## Finding the pressure that gives ZrHf2TiS8 (P-42m) a chosen change in volume per atom

We asked at which pressure the change in volume per atom of ZrHf2TiS8 (P-42m) reaches −7.2 %, to within 0.3 %, and answered this with LDA calculations in GPAW 26.7.0. Only the settings 2.5, 5, 7.5 and 10 GPa are accessible in these calculations.

At 7.5 GPa, the first calculation yields −5.7 %. Because the value is too high and one run gives no direction, we made a second run at 10 GPa. This yields −7.2 %. That result lies within the tolerance, so the search stops after two runs.